Finding the biaxial strain in the (100) plane that gives MnFeNi2 (Imm2) a chosen density

Goal of this search: a density of 8.579 g/cm³ for MnFeNi2 (Imm2), with a tolerance of 0.020 g/cm³. The setting varied is biaxial strain in the (100) plane. Calculations use PET-OMat-S in UPET 0.3.1. For this search, the available settings are -1, -0.5, 0, +0.5 and +1 %. Values in between cannot be calculated.

First try: -1 %. This gives 8.723 g/cm³. Our value is too high. Because stretching a crystal usually lowers its density, the search moves toward 0 %. That run gives 8.586 g/cm³. This is within the tolerance. The search ends.